**A survey of crystals of space group P4/mmm that contain oxygen for a chosen longitudinal speed of sound**

The aim is to identify one of 9 crystals of space group P4/mmm that contain oxygen with a longitudinal speed of sound of 6.34 km/s, accurate to 0.10 km/s, and MACE-MPA-0 calculations in MACE are carried out candidate by candidate.

Listed below is the known mean atomic mass of each candidate crystal.

```json
[
  {"candidate": "Y2ScAlO6", "mean atomic mass (u)": 34.6},
  {"candidate": "Ba2SnPbO6", "mean atomic mass (u)": 69.7},
  {"candidate": "CaZrAl2O6", "mean atomic mass (u)": 28.1},
  {"candidate": "Nb3SnPb2O9", "mean atomic mass (u)": 63.7},
  {"candidate": "Ba2TaAsO6", "mean atomic mass (u)": 62.7},
  {"candidate": "Ba4ZrHf2TiO12", "mean atomic mass (u)": 61.9},
  {"candidate": "La2ScInO6", "mean atomic mass (u)": 53.4},
  {"candidate": "SrZrAl2O6", "mean atomic mass (u)": 32.9},
  {"candidate": "Ba3Zr2TiO9", "mean atomic mass (u)": 52.4}
]
```

Among crystals of space group P4/mmm that contain oxygen, earlier results indicate that a higher mean atomic mass mostly goes together with a lower longitudinal speed of sound, which served as a guide in selecting the next candidate.

Beginning with CaZrAl2O6, one obtains a longitudinal speed of sound of 8.78 km/s.

Too high a result leads next to La2ScInO6, whose mean atomic mass of 53.4 u is higher, and the calculation gives 6.36 km/s.

This value matches the target of 6.34 km/s within the tolerance, so this crystal is the one sought.